# Selecting one of the crystals of three elements by its effective electron mass

We have 12 crystals of three elements. We want one whose effective electron mass is 0.510 mₑ, give or take 0.030 mₑ. The effective electron mass comes from PBEsol calculations in SIESTA, one crystal after another. From earlier calculations, the band gap of each candidate is known:

| candidate | structure | band gap (eV) |
|---|---|---|
| Mg4Ta2Se9 | P-3c1 | 0.449 |
| GaInN2 | R-3m | 0.369 |
| K2Na3Cl5 | I4/mmm | 4.890 |
| La2Br3F3 | P-6 | 3.515 |
| Ca3SeS2 | P-6m2 | 1.803 |
| Zr3HfO8 | R-3m | 3.309 |
| Sc3InO6 | Cm | 3.358 |
| LaScO3 | P3m1 | 3.530 |
| GaCuS2 | I-42d | 1.016 |
| SrCaO2 | R-3m | 3.237 |
| Al6PN5 | P31m | 3.170 |
| YAlO3 | I4/mcm | 3.618 |

We use a trend from earlier results. In crystals of three elements, the effective electron mass is mostly larger when the band gap is larger. The search begins with GaInN2, which gives 0.292 mₑ. Since the result is too low, we choose a crystal with a larger band gap. This is GaCuS2, at 1.016 eV. Its result is 0.146 mₑ. GaCuS2 breaks the rule of thumb. Its result moved away from the target. Clearly band gap is not the only factor. We go on. Since the result is too low, we choose a crystal with a larger band gap. This is Al6PN5, at 3.170 eV. Its result is 0.289 mₑ. Too low. We move to a larger band gap and pick YAlO3, whose band gap is 3.618 eV. This gives 0.623 mₑ. From a straight line through the two most recent points, a band gap of about 3.466 eV is expected to meet the target. Among those left, La2Br3F3 (3.515 eV) is nearest, and its result is 1.323 mₑ. The result for La2Br3F3 moved away from the target. This goes against the rule of thumb. So band gap is not all that counts. The search goes on. Since the result is too high, we choose a crystal with a smaller band gap. This is SrCaO2, at 3.237 eV. Its result is 0.507 mₑ. The result is within the tolerance of the target. We have found the crystal.